Screening crystals of space group P3m1 by Debye temperature

Our goal is a Debye temperature of 241.47 K, within 20.00 K, among 16 crystals of space group P3m1. We run MACE-MPA-0 in MACE 0.3.16 on one candidate at a time.

Here are the mean nearest-neighbour distances of the candidates, all from earlier calculations.

```
candidate    mean nearest-neighbour distance (Å)
CoPdPt                                    2.6248
Al6As3P2N                                 2.2982
AlIn2As3                                  2.5690
Al2Ga6SbAs7                               2.4937
TaNbCrC3                                  2.1550
TaW2Mo3C6                                 2.1906
Al8Bi3Sb3P2                               2.6104
MgHgSe2                                   2.6386
ReWMoO9                                   1.8734
V3Co2NiSi3                                2.3293
Al2BN3                                    1.7226
Al4Co3Ni4                                 2.3853
GaB2P3                                    2.0562
YAlInN3                                   2.2425
AlGa3PN3                                  2.0015
In3SbP2                                   2.6174
```

Among crystals of space group P3m1, a larger mean nearest-neighbour distance mostly goes with a lower Debye temperature, according to earlier results. That helps us decide which candidate to try.

Our first candidate, In3SbP2, gives a Debye temperature of 219.14 K.

Since the result is too low, the next candidate should have a smaller mean nearest-neighbour distance. We take AlIn2As3 (2.5690 Å) and get 240.43 K.

Its value is close enough to 241.47 K, which makes it the crystal we wanted. The search took two runs.